## A search among crystals of space group I-4m2 for a prescribed elastic constant C12

Which of 12 crystals of space group I-4m2 has an elastic constant C12 of 62.6 GPa, within 1.0 GPa? The candidates are calculated one by one with PBEsol in GPAW.

Values of the mean nearest-neighbour distance, known from earlier calculations, are tabulated below for all candidates.

\begin{tabular}{lr}
\hline
candidate & mean nearest-neighbour distance (Å) \\
\hline
Al2InAsP2 & 2.4231 \\
AlIn2AsP2 & 2.4823 \\
Al3As2N & 2.2151 \\
Si5Ge & 2.3654 \\
Zn2CdSeS2 & 2.3853 \\
MgHg2Te3 & 2.8012 \\
YTaSi2O8 & 1.7276 \\
GaIn2Sb3 & 2.7393 \\
In3SbAs2 & 2.6737 \\
KLiMnS2 & 2.6120 \\
MgScSe2I & 2.6487 \\
AlIn2P3 & 2.4597 \\
\hline
\end{tabular}

Earlier results for crystals of space group I-4m2 show that those with a larger mean nearest-neighbour distance mostly have a lower elastic constant C12. This guides the choice of candidates.

The search begins with Al3As2N, which gives 56.5 GPa.

With the value too low, YTaSi2O8 is chosen next for its smaller mean nearest-neighbour distance of 1.7276 Å. Its result is 62.0 GPa.

The search is complete, since this crystal meets the target, 62.6 GPa.